The aim is to find the biaxial strain in the (001) plane that brings the mean nearest-neighbour distance of KLaAu4O8 (I-4) to 2.093 Å, to within 0.001 Å. Each run is a calculation with PBEsol in Quantum ESPRESSO 7.5. Calculations are available only at -1, 0, +1 and +2 %.

Starting at 0 %, the result is 2.089 Å. So far the value is too low. It is known that stretching a crystal usually moves its atoms apart, and this points to +1 % as the next setting. The calculation there gives 2.093 Å. The result is within the tolerance, and with that the search is complete after two runs.